The biaxial strain in the (11-20) plane at which AlInO3 (R3m) attains a given minimum direct gap

The biaxial strain in the (11-20) plane is sought at which AlInO3 (R3m) has a minimum direct gap of 2.34 eV, within 0.01 eV, using calculations with AM05 in SIESTA. Calculations are available only at -3, -2, -1 and 0 %.

The initial run at 0 % yields 2.26 eV. The value from the first run, made at an extreme setting, lies below the target. With the search thus confined to one side, -1 % follows and gives 2.32 eV. The direction was right but the step too small, so -2 % is tried next, giving 2.38 eV. Neither -2 % nor -1 %, adjacent among the available settings, gives a result within the tolerance, although the target of 2.34 eV lies between them. The better of the two is -1 %, with 2.32 eV. A straight line through both results meets the target at roughly -1.3 %.